This entry records the search for the strain along [100] under uniaxial stress at which the volume per atom of Na5InGe2 (P2_1/m) reaches 28.25 Å³, within 0.02 Å³. Each run is a MACE-MPA-0 calculation performed in MACE. Calculations are available only at the following settings: -0.8, 0, +0.8 and +1.6 %.

A first calculation at 0 % returns 28.35 Å³.

So far the result is too high. It is known that stretching a crystal usually gives it more volume. The search therefore moves to −0.8 %, which yields 28.25 Å³.

This lies within the tolerance around the target of 28.25 Å³, and the search ends after two runs.